Among crystals of space group C2/m: which crystal has the band gap we need

Here we search 11 crystals of space group C2/m for a band gap of 0.83 eV. The tolerance is 0.10 eV. We calculate one candidate after the other with mBJ in VASP 6.6.1. The crystal structures were relaxed beforehand with a different method, r2SCAN. For each candidate we already know the mean atomic mass. The table lists it.

| candidate | mean atomic mass (u) |
|---|---|
| In2O3 | 56 |
| Ga2O3 | 37 |
| LiN3 | 12 |
| Cd2Pb3Te2Se3 | 134 |
| Mg3ZnS4 | 33 |
| Y2AlN3 | 41 |
| Al2O3 | 20 |
| Ge3PbO8 | 46 |
| Al2Sn2O7 | 37 |
| GaInCu2O4 | 47 |
| Ca6Si2SO | 34 |

Earlier results for crystals of space group C2/m link the two properties the opposite way: a higher mean atomic mass mostly comes with a smaller band gap. This holds for crystals of space group C2/m, and we use it to guide the choice. First candidate: LiN3. Its band gap is 4.62 eV. The result is too high. We move to a higher mean atomic mass and take In2O3 (56 u). It gives 2.88 eV. Too high. The next candidate should have a higher mean atomic mass. We choose Cd2Pb3Te2Se3, whose mean atomic mass is 134 u, and get 0.82 eV. That is close enough to 0.83 eV. This crystal is the one we wanted.